Among 8 crystals that contain chromium, we look for one with a net spin moment per atom of 0.17 μB, within 0.03 μB. Each candidate is calculated in turn, using PBE in VASP 6.6.1. We already have the mean nearest-neighbour distance for each candidate from previous calculations:

```
candidate   structure  mean nearest-neighbour distance (Å)
Na2CrCoO4       P-3m1                                2.086
TiCr2Mo3N6      P-31m                                2.098
LiCr4AlS8       F-43m                                2.340
Cr6PdRuN2      P4/mmm                                2.070
Cr3Fe3Pb2       P-6m2                                2.468
YCrO3            R-3c                                2.024
TiV2CrO8         C2/m                                1.774
SrCaCr2Bi4       P4mm                                3.119
```

In earlier results for crystals that contain chromium, candidates with a larger mean nearest-neighbour distance have mostly had a larger net spin moment per atom, which points the search in a useful direction.

We start with YCrO3, whose net spin moment per atom comes out as 0.00 μB. Since this falls short, we choose a candidate with a larger mean nearest-neighbour distance, namely TiCr2Mo3N6 (2.098 Å). Its result is 0.18 μB. This is the crystal we were looking for, and the search ends here.